Finding the biaxial strain in the (010) plane that gives Ge2Bi2Te5 (Cm) a chosen strain normal to the plane

At what biaxial strain in the (010) plane does the strain normal to the plane of Ge2Bi2Te5 (Cm) reach 0.16 %, within 0.02 %? Calculations with PET-OMAD-S in UPET 0.3.1 answer this. The choice of setting is limited to -2, -1, +1 and +2 %.

The first run, at −2 %, gives 0.21 %.

Current value: too high. Because a crystal that is stretched in a plane usually gets thinner across it, we move to +1 %. Result: −0.09 %.

Since the target falls between the values at −2 % and +1 %, −1 % comes next. This gives 0.10 %.

Result of the search: no setting fits. 0.16 % sits between the values for the neighbours −2 % and −1 %, and both are too far off. The nearer is −2 %, at 0.21 %. Joining the two results by a straight line gives about −1.5 %.

The runs, in the order they were carried out, are collected here.

| strain (%) | normal strain (%) |
|---|---|
| −2 | 0.21 |
| 1 | −0.09 |
| −1 | 0.10 |